Question: at which strain along [001] under uniaxial stress does the volume per atom of GaIn5P6 (P-4m2) reach 24.539 Å³, within 0.010 Å³? Calculations with PBEsol in VASP are used to answer it. Only the settings -1, 0, +1 and +2 % are accessible to the calculations.

Run 1 is made at 0 %. Result: 24.463 Å³.
The current value is too low. Since stretching a crystal usually gives it more volume, the next run moves to +1 %, which gives 24.535 Å³.
This is within the tolerance of the target, and the search stops after two runs.